So we have 11 crystals that contain zinc to pick from. Target band gap: 4.1 eV, tolerance 0.1 eV. Calculations are M06-2X in VASP 6.6.1, one crystal at a time. Before these runs, the structures had already been relaxed, using r2SCAN.

For each candidate we already know the mean atomic mass. Here it is:

\begin{tabular}{lrr}
\hline
candidate & structure & mean atomic mass (u) \\
\hline
Mg2ZnHgTe3S & Cm & 91.2 \\
Mg2ZnHgTeS3 & Cm & 67.3 \\
Mg2ZnHgS4 & I-42m & 55.4 \\
Zn3Se2S & P3m1 & 64.4 \\
Mg2ZnHgTe2S2 & Fmm2 & 79.2 \\
ZnO & wurtzite & 40.7 \\
ZnS & wurtzite & 48.7 \\
Mg2ZnHgTe4 & I-42m & 103.1 \\
Zn2GaCuTe4 & I-42m & 96.8 \\
Zn2SO & Pmc2\_1 & 44.7 \\
ZnGeN2 & Pna2\_1 & 41.5 \\
\hline
\end{tabular}

Earlier results for crystals that contain zinc show a pattern. Those with a higher mean atomic mass mostly have a smaller band gap. We use that to pick the next candidate.

1. First candidate: ZnGeN2. Result: 6.8 eV.
2. The value is too high, so we move to a higher mean atomic mass. We take Mg2ZnHgTe4 (103.1 u) and get 4.1 eV.

That is close enough to 4.1 eV. We are done after two runs.